Using SIESTA with PW91, we calculate the mean nearest-neighbour distance of 9 crystals of the Cu3Au type one at a time, until one reaches 2.54 Å within 0.01 Å. For guidance, the known mean atomic mass of every candidate is listed here.

<table>
<tr><th>candidate</th><th>mean atomic mass (u)</th></tr>
<tr><td>MnNi3</td><td>57.8</td></tr>
<tr><td>ZrIr3</td><td>167.0</td></tr>
<tr><td>TaCo3</td><td>89.4</td></tr>
<tr><td>Cu3Pd</td><td>74.3</td></tr>
<tr><td>LuIn3</td><td>129.9</td></tr>
<tr><td>MnPt3</td><td>160.0</td></tr>
<tr><td>TiRh3</td><td>89.1</td></tr>
<tr><td>Mn3Si</td><td>48.2</td></tr>
<tr><td>MnPd3</td><td>93.5</td></tr>
</table>

For crystals of the Cu3Au type, earlier results mostly pair a higher mean atomic mass with a larger mean nearest-neighbour distance. Candidates are picked with this in mind. First up is MnPd3: 2.78 Å. The value lies above the target. Next is Mn3Si, whose mean atomic mass of 48.2 u is lower, and it gives 2.54 Å. Here the search ends, since this is the crystal that was looked for.